The aim is to identify the strain along [100] under uniaxial stress for which the uniaxial stress of Al2In2S5O (C2) equals 0.90 GPa to within 0.20 GPa. This is addressed by calculations with the unnamed plane-wave code at the PBEsol level. Runs can be carried out at -2, -1, +1 and +2 % and at no other settings.

The initial run is performed at -1 % and gives -1.01 GPa. The last value was found to be too low. This points to the side of +1 %, because more stretching needs more tensile stress, and a value of 0.94 GPa was obtained with that setting. This is within the tolerance of the target, 0.90 GPa, and the search was ended after two runs. Interpolating between the results, a value of exactly 0.90 GPa corresponds to a setting of approximately +0.96 %.